## Mean nearest-neighbour distance of CaPd2As2 (I4/mmm) as a function of biaxial strain in the (001) plane

The aim is the biaxial strain in the (001) plane giving CaPd2As2 (I4/mmm) a mean nearest-neighbour distance of 2.6280 Å, within 0.0010 Å, found by rSCAN calculations in VASP 6.6.1. Values exist only at -4.5, -3, -1.5 and 0 %, with no intermediate settings.

Run one, at 0 %, gives 2.6469 Å.

The result is too high, and because stretching a crystal usually moves its atoms apart, the correction points toward -1.5 %. The run there gives 2.6363 Å.

By a straight line through the two latest runs, the target lies at about -2.7 %, so -3 % is next, giving 2.6286 Å.

The result matches the target of 2.6280 Å within the tolerance, so the search ends after three runs.